**Adjusting pressure to bring ScTaGe2O6 (Fm-3m) to a target volume per atom**

Target for ScTaGe2O6 (Fm-3m): a volume per atom of 12.15 Å³, within 0.05 Å³. I vary the pressure and calculate each setting with PBE in CP2K 2026.2. I can only run the calculations at 0, 4, 8, 12 and 16 GPa.

At 0 GPa the first run gives 12.98 Å³. The value so far is too high. Since pressure lowers the volume per atom, I moved to 8 GPa, which gives 12.41 Å³.

A straight line through the last two runs reaches the target at about 11.6 GPa. The nearest available setting is 12 GPa, which gives 12.17 Å³. 12 GPa meets the target: 12.17 Å³, after three runs.